At which biaxial strain in its plane does Sb2Te3 (single layer) have an electron affinity of 4.8 eV? We accept a deviation of 0.1 eV. The calculations use PBEsol in VASP. Only the settings -3, -1.5, 0, +1.5 and +3 % can be used for the runs.

At 0 %, the first run gives 4.3 eV. This falls short of the target. One point is not enough to choose a direction. At +1.5 % we get 4.5 eV. A straight line through the last two runs reaches the target at about +3.7 %. The nearest available setting is +3 %. It gives 4.8 eV. This is close enough to 4.8 eV. We stop after three runs.

The table below lists all runs in the order in which they were made.

```
strain (%)	electron affinity (eV)
0	4.3
1.5	4.5
3	4.8
```